Which of 10 crystals of three elements has a maximum zone-centre phonon frequency without LO shift of 351.38 cm⁻¹, within 20.00 cm⁻¹? The maximum zone-centre phonon frequency without LO shift is calculated for one candidate at a time with PET-OMat-S in UPET.

The table below gives the mean nearest-neighbour distance of each candidate, taken from earlier calculations.

```
candidate  structure  mean nearest-neighbour distance (Å)
La2MoO6        P-31m                                 2.06
CoNi3Pt2        C2/m                                 2.55
ScNbNi2           Pm                                 2.62
NbAl3C4         Cmmm                                 2.14
Zn5Ni4Pt        C2/m                                 2.51
ZrVN2          P-6m2                                 2.14
VGeO4           Cmmm                                 1.92
TaSi2C3           Cm                                 1.81
FeCoB2        Pmn2_1                                 1.96
Hf4As4C       I4/mmm                                 2.51
```

The candidates are crystals of three elements. In earlier results for such crystals, a larger mean nearest-neighbour distance mostly went with a lower maximum zone-centre phonon frequency without LO shift. This rule guides the search. The search starts with ZrVN2, whose maximum zone-centre phonon frequency without LO shift is 665.13 cm⁻¹. The result lies above the target. Next is Hf4As4C, with a larger mean nearest-neighbour distance of 2.51 Å. It gives 348.08 cm⁻¹. This crystal matches the target. The search ends after two runs.